# Si3C (R3m): choosing the thickness of a film with (11-20) faces to obtain a given mean nearest-neighbour distance

For Si3C (R3m), the aim is a mean nearest-neighbour distance of 2.0021 Å, within 0.0010 Å, and the quantity to be varied is the thickness of a film with (11-20) faces. The calculations were carried out at the r2SCAN level in the unnamed plane-wave code. Calculations are, however, available only at 6.6, 9.9, 13.2 and 16.5 Å, so the answer must be drawn from these settings alone.

Starting at 9.9 Å, one obtains 1.9940 Å.

The result lies below the target, but one run cannot indicate the direction to move. A second run at 16.5 Å gives 2.0018 Å. The target of 2.0021 Å is thereby met to within the tolerance, and the search stops here.